I have 14 crystals that contain copper to choose from, and I want one with a maximum zone-centre phonon frequency without LO shift of 192.0 cm⁻¹ within 20.0 cm⁻¹. I compute the maximum zone-centre phonon frequency without LO shift for one candidate at a time, with PBEsol in the unnamed plane-wave code.

Here are the known values of the mean nearest-neighbour distance for the candidates, taken from earlier calculations.

```
candidate            mean nearest-neighbour distance (Å)
Al2CuAsS2 (I-4m2)                                   2.31
InCu4Sn2Sb (I4/mmm)                                 2.66
Cu4SeO (P-43m)                                      1.89
Al4CuIr5 (P4/mmm)                                   2.55
CuAgI2 (P3m1)                                       2.63
TiAlCuRh (P4mm)                                     2.57
ZnCdCu2O4 (P4/mmm)                                  2.18
ThCu2Ge2 (I4/mmm)                                   2.57
AlNiCu2 (P4/mmm)                                    2.50
Cu3Pd (I4/mmm)                                      2.57
AlCu2Mo (F-43m)                                     2.58
Cu3AsSe3S (R3m)                                     2.30
TlCuTe2 (I-42d)                                     2.63
Ga3CuP2Se2 (P-4m2)                                  2.36
```

Among crystals that contain copper, earlier results show that a larger mean nearest-neighbour distance mostly goes with a lower maximum zone-centre phonon frequency without LO shift. I let this guide which candidate to try.

1. Starting with AlNiCu2, I get 321.3 cm⁻¹ for the maximum zone-centre phonon frequency without LO shift.
2. Since the result is too high, I moved to InCu4Sn2Sb, whose mean nearest-neighbour distance is larger at 2.66 Å. The result is 184.3 cm⁻¹.

With this result, I have found the crystal I was looking for, after two runs.